Can one of 13 crystals of space group R3 reach a formation energy of -2.93 eV/atom? A match within 0.10 eV/atom counts. We test candidates one after another with PBE, run in Quantum ESPRESSO.

The volume per atom of every candidate is already known from earlier calculations. Here they are.

| candidate | volume per atom (Å³) |
|---|---|
| Cr2BiSbO6 | 12.9 |
| NaLiTa2S6 | 20.6 |
| Si3C | 14.9 |
| Ba3Al3Si2GeH3 | 21.4 |
| Sc2FeRuO6 | 11.2 |
| TiIn3O6 | 12.7 |
| KNiP3O9 | 15.2 |
| AlCuSn2O6 | 11.3 |
| LiNbWO6 | 12.1 |
| GaIn2BiS6 | 23.1 |
| AlB6Sb7 | 19.8 |
| TiAl3O6 | 9.3 |
| Ca2TiGeO6 | 12.2 |

Earlier results give a useful hint, at least for crystals of space group R3. The volumes per atom and formation energies mostly move together. So a candidate with a larger volume per atom likely has a higher formation energy. The first candidate is NaLiTa2S6. Its formation energy comes out at -0.95 eV/atom. To bring the value down, we need a smaller volume per atom. Ca2TiGeO6 has 12.2 Å³ and gives -2.66 eV/atom. A linear estimate points to a volume per atom near 10.9 Å³. The nearest remaining candidate is Sc2FeRuO6, with 11.2 Å³. Its result is -2.23 eV/atom. The rule of thumb fails for Sc2FeRuO6. Its result lies further off. Clearly the volume per atom is not the only factor, so the search goes on. To bring the value down, we need a smaller volume per atom. TiAl3O6 has 9.3 Å³ and gives -2.87 eV/atom. So the search has found its crystal. It took four runs.